**Determination of the pressure at which LuAlO3 (C2/m) reaches a target lattice parameter a**

Objective: find the pressure at which the lattice parameter a of LuAlO3 (C2/m) reaches 11.031 Å within 0.009 Å. Each run is a PET-OMat-S+D3(BJ) calculation in UPET. Runs are available only at the following settings: 0, 2, 4 and 6 GPa.

The initial calculation at 0 GPa yields 11.162 Å. Because pressure usually shortens the lattice parameters, and the value obtained so far is too high, the search moves to 2 GPa. This run gives 11.111 Å. The last two results, joined by a straight line, put the target near 5.1 GPa. The run is made at 6 GPa, the closest available setting, and gives 10.991 Å. From a linear estimate the target lies at about 4.7 GPa. At 4 GPa, the nearest available setting, the value is 11.025 Å. The search is terminated: the tolerance is satisfied after four runs.